**YRe2SiC (Cmcm): finding the biaxial strain in the (001) plane that gives the wanted strain normal to the plane**

To find the biaxial strain in the (001) plane at which the strain normal to the plane of YRe2SiC (Cmcm) comes to -1.7 % (within 0.2 %), I ran PET-OMat-S calculations in UPET 0.3.1. As for the grid, it covers -2, -1, +1 and +2 % and nothing in between, since no other settings could be run.

Starting at -1 %, the result is 0.9 %.

Given that a crystal that is stretched in a plane usually gets thinner across it and that the result is too high, +2 % is next. That run returned -1.8 %.

Close enough: the result is within tolerance, and two runs were needed in total.

Exactly -1.7 % would fall at about +1.89 %, interpolated between the runs.